**The density of states near the Fermi level across crystals that contain phosphorus: finding a match**

The task is to find, among 15 crystals that contain phosphorus, a crystal whose density of states near the Fermi level is 0.56 states/eV per atom to within 0.03 states/eV per atom. Each candidate is calculated in turn with PBE, using CP2K 2026.2. All calculations start from structures that were relaxed with rev-vdW-DF2 in a previous step. The mean atomic mass of every candidate is known in advance and is given in the following table.

| candidate | structure | mean atomic mass (u) |
|---|---|---|
| VWP2Cl2 | P-6m2 | 61.27 |
| W4PCl | P4mm | 133.63 |
| Al2B2PN3 | Pmm2 | 18.57 |
| PTeF | P-6m2 | 59.19 |
| WMoP2Br2 | P-6m2 | 83.59 |
| AgPNCl | R3m | 47.08 |
| TaWP2I2 | P-6m2 | 113.42 |
| ScInPI | P-6m2 | 79.41 |
| RuWP2I2 | P-6m2 | 100.11 |
| NbWP2Cl2 | P-6m2 | 68.27 |
| Pt2AsPSe6 | Cm | 96.99 |
| NbPF | P-6m2 | 47.63 |
| Ni2AsPSe6 | Cm | 69.71 |
| CoPS3 | C2/m | 37.22 |
| NbPI | P-6m2 | 83.59 |

The choice of candidates is guided by earlier results for crystals that contain phosphorus, in which a higher mean atomic mass mostly comes with a higher density of states near the Fermi level.

As a first candidate we take PTeF, which gives 0.43 states/eV per atom. That falls short of the target, so we move to ScInPI, which has a higher mean atomic mass of 79.41 u. The calculation gives 0.32 states/eV per atom. Against our expectation, the result for ScInPI moved away from the target, a reminder that the mean atomic mass is only a rough guide. The search continues. Since we are below the target, the next candidate should have a higher mean atomic mass. We choose TaWP2I2, whose mean atomic mass is 113.42 u, and get 0.84 states/eV per atom. From the last two results, a linear estimate gives a mean atomic mass of roughly 95.11 u. Among the candidates left, Pt2AsPSe6 is nearest with 96.99 u. The result is 0.57 states/eV per atom. The search among the crystals is complete, since this one meets the target of 0.56 states/eV per atom.